## Finding the pressure that gives Ni3Pt2Si3Ge2 (P3m1) a chosen volume per atom

At what pressure does the volume per atom of Ni3Pt2Si3Ge2 (P3m1) come to 14.693 Å³, give or take 0.060 Å³? This search answers the question with PBEsol calculations run in VASP. Runs are available at 0, 3, 6 and 12 GPa and at no other settings.

The first run, at 0 GPa, gives 15.015 Å³. The value obtained so far is too high. Since pressure lowers the volume per atom, the next run uses 3 GPa, which gives 14.681 Å³.

The result is close enough to the target of 14.693 Å³, and no further runs are needed. An interpolation between the runs suggests that the value would be exactly 14.693 Å³ at about 2.89 GPa.